Screening crystals that contain nitrogen by density

The question here is which of 12 crystals that contain nitrogen has a density of 3.287 g/cm³, within 0.300 g/cm³. We calculate the density one candidate at a time, with PET-OMAD-S in UPET 0.3.1. We already have the mean atomic mass of all candidates. Here it is:

| candidate | structure | mean atomic mass (u) |
|---|---|---|
| ZrMo3N4 | P-3m1 | 54.39 |
| Al3Ga2P4N | Cm | 35.83 |
| Al2In2As3N | R3m | 65.30 |
| ZrW2N3 | P3m1 | 83.49 |
| AlGaSbN | P3m1 | 58.12 |
| VWN2 | Pmm2 | 65.70 |
| GaCu3N | Pm-3m | 54.87 |
| KNa2BN2 | I4/mmm | 20.65 |
| HfTiMoN3 | P3m1 | 60.72 |
| ZrTi2WN2 | Amm2 | 66.47 |
| Sc4S3N | Pm-3m | 36.25 |
| Y2AlN3 | C2/m | 41.14 |

In earlier results for crystals that contain nitrogen, the density was mostly higher where the mean atomic mass was higher. We use that to pick the next candidate.

We start with ZrW2N3, which gives 11.017 g/cm³. The result is above the target. Next is Sc4S3N, whose mean atomic mass is lower at 36.25 u, and it comes out at 3.875 g/cm³. A linear estimate from the last two results points to a mean atomic mass of roughly 32.36 u. We take Al3Ga2P4N, at 35.83 u the nearest one left, and obtain 3.327 g/cm³. The result lies within the tolerance, which makes this crystal the answer.